Finding a crystal with a chosen maximum zone-centre phonon frequency without LO shift among crystals of space group P-3m1

Which of 10 crystals of space group P-3m1 has a maximum zone-centre phonon frequency without LO shift of 333.9 cm⁻¹, within 20.0 cm⁻¹? We calculate the maximum zone-centre phonon frequency without LO shift one candidate at a time with PET-OMat-S in UPET 0.3.1.

Each candidate's mean atomic mass, already known, appears in the table below.

```
candidate  mean atomic mass (u)
Sc2HfN3                   51.74
CuAg3Sn4                 107.75
Al3Co2                    39.76
MgSb2C2                   58.37
SiGe                      50.36
MnCdTe2                  105.64
Ni2TeSe                   80.99
NaIrS2                    69.83
La2SO2                    68.38
NbMo5N6                   54.72
```

For crystals of space group P-3m1, earlier results indicate that the maximum zone-centre phonon frequency without LO shift is mostly lower where the mean atomic mass is higher, and the search made use of this.

The search starts with NbMo5N6, for which the maximum zone-centre phonon frequency without LO shift is 555.2 cm⁻¹. With the result too high, the search moves to Ni2TeSe, whose mean atomic mass of 80.99 u is higher, and obtains 223.5 cm⁻¹. Following a linear estimate of about 72.25 u for the mean atomic mass, we choose NaIrS2, the closest remaining candidate at 69.83 u, and obtain 342.2 cm⁻¹. With 342.2 cm⁻¹, NaIrS2 meets the target of 333.9 cm⁻¹, and the search ends after three runs.